Our task is to find the biaxial strain in the (001) plane at which Mg3Zn3Cd2O8 (Cm) has a mean nearest-neighbour distance of 2.0008 Å, within 0.0009 Å. We shall do this by running PBEsol calculations in VASP 6.6.1. You cannot pick any setting you like, though. A run can be carried out at -1.6, -0.8, 0, +0.8 and +1.6 % only.

Our first calculation is at 0 %. The result is 1.9923 Å.

So far the value is too low. Since stretching a crystal usually moves its atoms apart, the next setting to try is +0.8 %, which gives 1.9964 Å.

The last two runs define a straight line, which crosses the target near +1.66 %. The closest setting on offer is +1.6 %. It gives 2.0007 Å.

This lies within the tolerance, so the search is finished after three runs.

For reference, here are all of the runs from this example, in the order we made them.

```
strain (%)  mean nearest-neighbour distance (Å)
0                                        1.9923
0.8                                      1.9964
1.6                                      2.0007
```